To find the pressure that gives AuBr (I4_1/amd) an effective hole mass of 0.365 mₑ (within 0.020 mₑ), I ran Quantum ESPRESSO with r2SCAN at several settings. All crystal structures come from an earlier relaxation with PBE. We can only run it at 0, 2, 4 and 6 GPa.

First I tried 0 GPa. The result was 0.737 mₑ. The first run used a setting at one end of the range, and its value was too high. So only settings on one side are left. Next I tried 2 GPa. It gives 0.470 mₑ. Right direction, not far enough. I moved on to 6 GPa, and got 0.299 mₑ. A linear estimate from the last two runs puts the target near 4.5 GPa. I used 4 GPa, the closest setting available. The result was 0.364 mₑ. This lies within the tolerance of the target. The search took four runs.